## Finding the biaxial strain in the (0001) plane at which Cs6Cl4O (R-3c) reaches a target in-plane stress

We determine at what biaxial strain in the (0001) plane the in-plane stress of Cs6Cl4O (R-3c) comes to −0.50 GPa within a tolerance of 0.05 GPa. The calculations are carried out with MACE-MPA-0 in MACE. Within the present set of calculations, the setting can take only the values -2, -1, +1 and +2 %, and values in between are not accessible.

The search opens with a run at +2 %, which gives 0.46 GPa. As the current result is too high and more stretching needs more tensile stress, the search continues on the side this indicates, with +1 %. That run gives 0.24 GPa. From a straight line through the last two points, the target should lie at about −2.4 %. The closest setting that can be used is −2 %, which yields −0.50 GPa. The result therefore agrees with the target of −0.50 GPa within the tolerance, and no further runs are needed.

The following table gives every run of the procedure in the sequence in which it was performed.

```
strain (%)  in-plane stress (GPa)
2                            0.46
1                            0.24
−2                          −0.50
```